**Finding the biaxial strain in the (11-20) plane for a target strain normal to the plane in SiSn (P3m1)**

Calculations with PBE in CP2K are used to find a suitable biaxial strain in the (11-20) plane for SiSn (P3m1). The target is a strain normal to the plane of −0.71 %. The tolerance is 0.10 %. Only the settings -2, -1, +1 and +2 % are available for runs.

The starting setting is −2 %. The calculated value there is 1.49 %.

The current value is too high. It is known that a crystal that is stretched in a plane usually gets thinner across it. The search therefore moves to +1 %, which gives −0.66 %.

The result is close enough to the target. The search finishes after two runs.